This memo sets out a search among 13 crystals that contain scandium for an effective electron mass of 1.293 mₑ within 0.040 mₑ, calculating one candidate at a time with PBEsol in Quantum ESPRESSO 7.5. Values of band gap from earlier calculations are available for all candidates and are given here.

| candidate | band gap (eV) |
|---|---|
| MgSc2O4 (R3m) | 2.93 |
| Sc2O3 (P-3m1) | 3.45 |
| ScAlIn4N6 (P3m1) | 0.67 |
| YSc3InN5 (Cm) | 0.68 |
| Sc2Al2InN5 (C2/c) | 1.51 |
| Sc3AlO6 (R3) | 4.38 |
| ScAlN2 (P4/mmm) | 0.60 |
| LaScBe2O5 (Cc) | 4.26 |
| ScAl2GaN4 (R-3m) | 1.23 |
| Sc2AlInN4 (I4/mmm) | 0.68 |
| YScInN3 (I4mm) | 0.57 |
| YSc2InO6 (Cm) | 3.23 |
| ScAl4Ga2InO12 (Pm) | 2.91 |

For crystals that contain scandium, previous results indicate that the effective electron mass is mostly larger where the band gap is larger. The choice of the next candidate follows this trend. The first calculation, for ScAl4Ga2InO12, yields 0.357 mₑ. Next comes Sc3AlO6, chosen for its larger band gap of 4.38 eV because the last result was too low, and it yields 2.374 mₑ. The straight line through the two latest results meets the target at a band gap of about 3.59 eV. Among the remaining crystals Sc2O3, with 3.45 eV, is closest, and its result is 0.918 mₑ. The value falls short of the target. We therefore moved to LaScBe2O5, whose band gap is larger at 4.26 eV, and obtained 1.278 mₑ. That identifies the crystal sought. The search is complete after four runs.